We look for a crystal with a transverse speed of sound of 5.862 km/s, within 0.200 km/s. There are 12 crystals with the rock-salt structure to choose from. Each candidate is calculated on its own, with PBE in the unnamed plane-wave code.

Earlier calculations give the mean nearest-neighbour distance of each candidate. The table lists them.

```
candidate  mean nearest-neighbour distance (Å)
ZrN                                       2.30
KF                                        2.71
MgO                                       2.13
BaS                                       3.21
ScAs                                      2.74
ScS                                       2.61
HfC                                       2.33
VC                                        2.08
ZnO                                       2.17
CsF                                       3.06
ScN                                       2.26
RbCl                                      3.35
```

Among crystals with the rock-salt structure, the transverse speed of sound is mostly lower where the mean nearest-neighbour distance is larger. This is known from earlier results. We choose candidates with it in mind.

1. First we calculate ZrN. Its transverse speed of sound is 4.547 km/s.
2. The result is too low. Next comes a crystal with a smaller mean nearest-neighbour distance. We take VC (2.08 Å) and get 6.118 km/s.
3. The linear estimate for the mean nearest-neighbour distance is about 2.12 Å. No crystal left matches it exactly. MgO comes closest with 2.13 Å and gives 5.805 km/s.

MgO gives 5.805 km/s. This meets the target of 5.862 km/s. It took three runs.